Here we look for the thickness of a film with (010) faces at which the minimum direct gap of ScAlN2 (Pmmn) equals 2.33 eV, within 0.02 eV, based on HSE06 calculations in VASP 6.6.1. The crystal structures were relaxed with PBEsol before these calculations. Runs are available only at the following settings: 4.4, 6.5, 8.7 and 10.9 Å.

Starting at 10.9 Å, the calculation gives 2.29 eV.

Since the first value, taken at one end of the available settings, was too low, the remaining candidates all lie on a single side. Next comes 6.5 Å, and it gives 2.47 eV.

The target sits between what 6.5 Å and 10.9 Å give, so the run at 8.7 Å comes next and yields 2.34 eV.

This is close enough to 2.33 eV, so no further runs are needed.